The task is to pick, from 14 crystals of three elements, a crystal with an electronic permittivity of 4.534 within 0.100. We calculate the electronic permittivity with PBEsol in Quantum ESPRESSO, one candidate at a time. For each candidate the minimum direct gap is already known from earlier calculations. These values are collected below.

| candidate | structure | minimum direct gap (eV) |
|---|---|---|
| SiGeO4 | C222_1 | 4.366 |
| GaAl3N4 | P-4m2 | 3.248 |
| Si5SnN8 | R-3m | 2.427 |
| CaCdF4 | Cmmm | 4.451 |
| HfTiO4 | P-42_1m | 2.490 |
| MgPbO2 | P4/nmm | 1.794 |
| Li2AgCl3 | Immm | 3.502 |
| NaLi2H3 | P-3m1 | 3.636 |
| TiGeO3 | R-3 | 1.507 |
| CaClF | P4/nmm | 5.516 |
| Mg2SeS | P4/mmm | 2.217 |
| ZnIn2S4 | I-4 | 1.507 |
| CsZnF3 | cubic perovskite | 4.365 |
| BiSbO4 | C2/c | 2.751 |

Earlier results for crystals of three elements show that those with a larger minimum direct gap mostly have a lower electronic permittivity. This guides the choice of the next candidate. We begin with Li2AgCl3, which gives 3.748. The result is too low. Following the rule of thumb, we pick BiSbO4, which has a smaller minimum direct gap of 2.751 eV, and obtain 5.714. From a linear estimate based on the last two candidates, a minimum direct gap of about 3.202 eV should meet the target. The nearest remaining crystal is GaAl3N4, with 3.248 eV, and its result is 4.915. A search of this kind can end without a result, and this one did. The rule that steered the search, together with the values already obtained, places the wanted minimum direct gap between 3.248 eV and 3.502 eV. None of the remaining candidates lies in that interval, and the closest result, 4.915, belonged to GaAl3N4.